## Finding the thickness of a film with (11-20) faces at which RbSbF6 (R-3) reaches a wanted band gap

Using the unnamed code with r2SCAN+D3(BJ)-ATM, we search for the thickness of a film with (11-20) faces at which the band gap of RbSbF6 (R-3) equals 6.31 eV, allowing 0.02 eV. Runs can be performed at 3.9, 7.7, 11.6 and 15.5 Å, but not at any intermediate setting.

At 7.7 Å, the first result is 6.43 eV.

Too high so far. To see which way to move, we add a run at 11.6 Å, giving 6.31 eV. The result falls within the tolerance, and no further runs are needed.